## How the change in volume per atom of SiCO4 (Cmmm) responds to pressure

At which pressure does SiCO4 (Cmmm) have a change in volume per atom of -4.791 %, to within 0.300 %? We address this with PBEsol+D3(BJ)-ATM calculations in the unnamed plane-wave code. Only the settings 5, 10, 15 and 20 GPa were available for the runs.

The starting point is 20 GPa. It gives -11.286 %. Since the first setting lies at one end of the range, a result that is too low leaves only one side open. The search moves to 10 GPa. This run gives -7.578 %. The last two runs suggest, on a straight line, a setting of about 2.5 GPa. The closest available choice is 5 GPa, which gives -4.665 %. The result is within the tolerance. No further runs are needed.